Using PET-OMAD-S in UPET, the elastic constant C33 of 8 crystals of space group P3m1 is calculated one at a time until one comes to 118 GPa, within 20 GPa.

The table below lists the volume per atom for each candidate, taken from earlier calculations.

| candidate | volume per atom (Å³) |
|---|---|
| TaW2MoN4 | 11.902 |
| Ga3InAsN3 | 14.877 |
| Hg4Te2SeS | 30.747 |
| Mg2Zn2Cd2Se5S | 24.927 |
| Al2SbP | 24.454 |
| TaV2RuCN3 | 9.366 |
| CdPbTe2 | 39.674 |
| Cd2Hg2SeS3 | 25.859 |

For crystals of space group P3m1, earlier results suggest that the volume per atom and the elastic constant C33 mostly move in opposite directions: a larger volume per atom tends to mean a lower elastic constant C33. I chose the candidates with this in mind. First came CdPbTe2. Its elastic constant C33 came out at 43 GPa. The result lies below the target. The next candidate was Cd2Hg2SeS3, with a smaller volume per atom of 25.859 Å³, and it gave 89 GPa. A straight line through the last two results puts the target at a volume per atom of about 17.150 Å³. Of the candidates left, Ga3InAsN3 comes nearest, at 14.877 Å³, and it gave 235 GPa. A linear estimate from the last two results points to a volume per atom of about 23.678 Å³. I took Al2SbP, the nearest of those left with 24.454 Å³, and got 126 GPa. That matches the target of 118 GPa within the tolerance, so this is the crystal I was looking for. It took four runs to find it.